Which biaxial strain in the (0001) plane gives the target minimum direct gap in Cu3TeS3Cl (R3m)

For Cu3TeS3Cl (R3m), the minimum direct gap is to be brought to 0.965 eV within 0.002 eV by choosing the biaxial strain in the (0001) plane. Runs use PBE in VASP. Runs are possible only at -1.6, -0.8, 0, +0.8 and +1.6 %.

First run at +0.8 %: the result is 0.892 eV. This falls short, but a single run gives no direction. A second run, at +1.6 %, gives 0.808 eV. The last two runs, joined by a straight line, point to about +0.10 %. The run is made at 0 %, the nearest setting, and gives 0.964 eV. The result is within the tolerance. The search is complete after three runs.